**Screening crystals of space group R-3m by maximum zone-centre phonon frequency without LO shift**

Target: maximum zone-centre phonon frequency without LO shift of 256 cm⁻¹ ± 20 cm⁻¹ among 10 crystals of space group R-3m. Candidates are calculated one by one with r2SCAN+rVV10 in the unnamed plane-wave code. The table lists the mean nearest-neighbour distance of each candidate, taken from earlier calculations.

```
candidate    mean nearest-neighbour distance (Å)
PbAs2Te2Se2                               2.8541
Bi2Te2S                                   3.0162
Cu3AgO2                                   1.8846
AgAu3O2                                   2.0557
Sc2PbTe4                                  2.9632
BaPbO2                                    2.2965
PbAs2Te2S2                                2.8001
Pb2SeS                                    3.0018
PbBr2                                     3.0426
PbAs2Te2O2                                2.5714
```

For crystals of space group R-3m, earlier results link mean nearest-neighbour distance and maximum zone-centre phonon frequency without LO shift: where the mean nearest-neighbour distance is larger, the maximum zone-centre phonon frequency without LO shift is mostly lower. This sets the order of the search.

PbBr2 is calculated first and gives 124 cm⁻¹. The result is too low. Moving to a smaller mean nearest-neighbour distance, PbAs2Te2S2 at 2.8001 Å gives 255 cm⁻¹. This crystal matches the target within the tolerance, which ends the search after two runs.